The question addressed here is which biaxial strain in the (0001) plane yields a band gap of 3.689 eV for Si3Ge3N8 (R3), within 0.020 eV. It is answered by r2SCAN calculations in VASP. The geometries were not relaxed in these calculations but had been optimized earlier with PBEsol. The set of settings for which runs are possible is limited to -3.6, -2.4, -1.2 and 0 %.

Starting at 0 %, the calculation yields 3.524 eV. With the first run placed at the extreme setting and its value too low, all remaining candidates lay on one side. Of these, -2.4 % was calculated next and yielded 3.741 eV. The target lies between the results at -2.4 % and 0 %, so the next calculation is carried out at -1.2 %, giving 3.660 eV. The results for -2.4 % and -1.2 %, two adjacent settings, lie on either side of 3.689 eV, and both lie outside the tolerance. -1.2 % gives the closest value, 3.660 eV. A linear estimate between the two results places the target at about -1.6 %.